The task is to set the strain along [111] under uniaxial stress so that the uniaxial stress of CdS (zinc blende) is -0.81 GPa, give or take 0.10 GPa. We use PBEsol calculations in VASP 6.6.1. Only the following settings are possible for the runs: -1.5, -0.75, +0.75 and +1.5 %.

We start at -0.75 %. The result is -0.52 GPa.

The result was too high, so the setting had to change. From physics, more stretching needs more tensile stress. This points to -1.5 %, which gave -1.01 GPa. The settings -1.5 % and -0.75 % are neighbours. The target of -0.81 GPa lies between their results. Neither result is within the tolerance. The closest one is -1.5 %, with -1.01 GPa. A straight line between the two results reaches the target at about -1.19 %.